For Hf4CN2 (Cmme), we vary the pressure until the lattice parameter a matches 6.3960 Å within 0.0050 Å. All runs use PET-OMAD-S in UPET. The available settings are limited to 0, 2.5, 5 and 10 GPa.

We start at 0 GPa and obtain 6.4238 Å. So far the result is too high. From physics, pressure usually shortens the lattice parameters. This points to 2.5 GPa, and the run gives 6.3992 Å. This value is within the tolerance, which ends the search.